We want the share of Si replaced by Sn at which Si3N4 (P6_3/m) has a band gap of 0.732 eV, give or take 0.080 eV, and find it with r2SCAN in VASP 6.6.1. The runs are restricted to 0, 16.7, 50, 83.3 and 100 %. No other settings can be used.

A first calculation at 0 % yields 4.987 eV. The first run used the setting at one end of the range, and its value came out too high. That leaves only the settings on one side, so 50 % is tried next. It gives 1.940 eV. Drawing a straight line through the last two results puts the target at roughly 70 %. We therefore run at 83.3 %, the closest setting available, and get 0.941 eV. The last step went the right way but not far enough, so the next run is at 100 %, further on. It gives 0.541 eV. No setting meets the tolerance. The target of 0.732 eV lies between the results for 83.3 % and 100 %, which are neighbours among the available settings, but neither is close enough. The nearer of the two is 100 %, at 0.541 eV. A straight line between the two results reaches the target at about 92 %.

Here is the full list of runs from this section, in the order they were run.

<table>
<tr><th>share replaced (%)</th><th>band gap (eV)</th></tr>
<tr><td>0</td><td>4.987</td></tr>
<tr><td>50</td><td>1.940</td></tr>
<tr><td>83.3</td><td>0.941</td></tr>
<tr><td>100</td><td>0.541</td></tr>
</table>